The aim is the strain along [001] under uniaxial stress at which ZnSnAsP (I2_12_12_1) has a minimum direct gap of 1.207 eV (tolerance 0.007 eV). Runs were done with mBJ in VASP. The input structures are PBEsol-relaxed. Only -1.5, -0.75, 0, +0.75 and +1.5 % can be run, and nothing in between.

At 0 % the result is 1.187 eV.

That is too low, and one run does not show which direction helps, so I ran −0.75 % as well: 1.223 eV. Between −0.75 % and 0 % there is no other available setting, and the target, 1.207 eV, lies between their results without either one being within the tolerance. −0.75 % comes closest with 1.223 eV. Interpolating linearly gives roughly −0.42 % for the target.